Here the volume per atom of H2C9S2N2Cl2 (P-1) should come out at 12.84 Å³, within 0.07 Å³. The unknown is the pressure. We search for it with r2SCAN+D3(BJ) runs in the unnamed code. Only a fixed set of settings is allowed: 0, 0.5, 1, 1.5 and 2 GPa.

We start at 0 GPa. The result is 13.51 Å³. The result so far is too high. Physics gives a guide here: pressure lowers the volume per atom. Following it, we choose 1 GPa and obtain 12.70 Å³. Somewhere between 0 GPa and 1 GPa the target is reached. The next run, at 0.5 GPa, gives 13.05 Å³. The search ends without a match. Results for the neighbouring settings 0.5 GPa and 1 GPa bracket 12.84 Å³, but neither is close enough. We keep 1 GPa, which gives 12.70 Å³. A straight line between them meets the target near 0.80 GPa.